The question is which of 14 crystals that contain gallium has a formation energy of −0.37 eV/atom, within 0.03 eV/atom. The formation energy is calculated with PBEsol in ABINIT 10.8.3, one candidate at a time. For each candidate, the mean nearest-neighbour distance is known from earlier work. The table lists them.

| candidate | mean nearest-neighbour distance (Å) |
|---|---|
| Ga4SbAs2P (I-42m) | 2.423 |
| ScAlGa2N4 (Cmmm) | 2.079 |
| GaN (rock salt) | 2.111 |
| ScAlGaInO6 (Cm) | 1.865 |
| Sc3AlGa4P8 (Fmm2) | 2.404 |
| GaAl3N4 (Pm-3m) | 2.047 |
| AlGa3As2P2 (R3m) | 2.390 |
| Ga6AsN5 (P31m) | 1.992 |
| ScGaIn2N4 (R-3m) | 2.227 |
| AlGa2N3 (P6_3mc) | 1.919 |
| AlGaInAs3 (Imm2) | 2.491 |
| AlGa2InSbP3 (Pm) | 2.425 |
| AlGaInN3 (C2/m) | 2.106 |
| Ga4SbAs3 (I-42m) | 2.476 |

Looking at earlier results for crystals that contain gallium, the ones with a larger mean nearest-neighbour distance mostly show a higher formation energy, so the mean nearest-neighbour distance serves as a guide in the choice.

First up is ScGaIn2N4, with a formation energy of −0.45 eV/atom. Too low. A larger mean nearest-neighbour distance should help, so AlGa3As2P2 is next, with a mean nearest-neighbour distance of 2.390 Å, and it gives −0.38 eV/atom. So this crystal is the one, found after two runs.